Among 13 crystals of three elements, one with a maximum zone-centre phonon frequency without LO shift of 456.82 cm⁻¹, within 30.00 cm⁻¹, is wanted. The calculations are done with PBEsol in GPAW, candidate by candidate.

For each candidate we already have the volume per atom from previous calculations:

| candidate | volume per atom (Å³) |
|---|---|
| LiAuSe (P6_3/mmc) | 19.593 |
| LiSnBi (half-Heusler) | 30.814 |
| CdGeAs2 (I-42d) | 24.985 |
| MnZnS2 (P-3m1) | 16.200 |
| HfPd2Si2 (I4/mmm) | 15.453 |
| LiAsSe2 (R3m) | 20.622 |
| CsCd4P3 (P4/mmm) | 25.108 |
| BaSrF4 (R-3m) | 17.730 |
| HfSiO4 (F-43m) | 23.365 |
| Si3GeC4 (Pmm2) | 10.793 |
| AlIn3As4 (P-43m) | 26.632 |
| GePb2Se3 (P-3m1) | 25.875 |
| LiFePt2 (P4/mmm) | 13.383 |

Earlier results for crystals of three elements show that those with a larger volume per atom mostly have a lower maximum zone-centre phonon frequency without LO shift. We use this to guide the choice of the next candidate.

The search starts with MnZnS2, which gives 275.33 cm⁻¹. The value falls short of the target, so we go to a smaller volume per atom. For LiFePt2 (volume per atom 13.383 Å³), the result is 442.21 cm⁻¹. This crystal is the one we were looking for, so the search ends after two runs.